It is asked which of 11 crystals of four elements has an effective hole mass of 0.245 mₑ, within 0.006 mₑ. The effective hole mass is calculated with PBEsol+D3(BJ) in GPAW 26.7.0 for one candidate at a time. Relaxation of the crystal structures had been carried out with r2SCAN before the present calculations were made. The band gap of each candidate is known from earlier calculations and is listed in the table below.

| candidate | band gap (eV) |
|---|---|
| Al6SbAs4P (C222) | 1.08 |
| Li2AlInTe4 (I-4) | 1.81 |
| Ga3InAsP3 (Cm) | 0.91 |
| Al4Sb2AsP (Pm) | 0.39 |
| Al2In6AsP7 (P3m1) | 0.88 |
| Al6SbAsP4 (C222) | 1.07 |
| AlGa2In3P6 (Cm) | 0.93 |
| Al3In3AsP5 (Cm) | 1.42 |
| AlInAsP (Cm) | 1.03 |
| Ag6SbPTe6 (R3m) | 0.30 |
| Ga3InSbP3 (Cm) | 0.39 |

Earlier results for crystals of four elements show that those with a larger band gap mostly have a larger effective hole mass. This is used to guide the choice of candidates.

As the first candidate, Al4Sb2AsP is taken. Its effective hole mass comes out as 0.208 mₑ. A crystal with a larger band gap is needed because the last value is too low. The choice falls on Al2In6AsP7 (band gap 0.88 eV), which gives 0.201 mₑ. The calculation for Al2In6AsP7 leads away from the target, contrary to the rule of thumb. Other factors besides the band gap must be involved, and the search is resumed. To raise the result, a crystal with a larger band gap is required, and Al6SbAs4P, with 1.08 eV, is selected. It gives 0.248 mₑ. This crystal is therefore the one that was sought, and the search ends.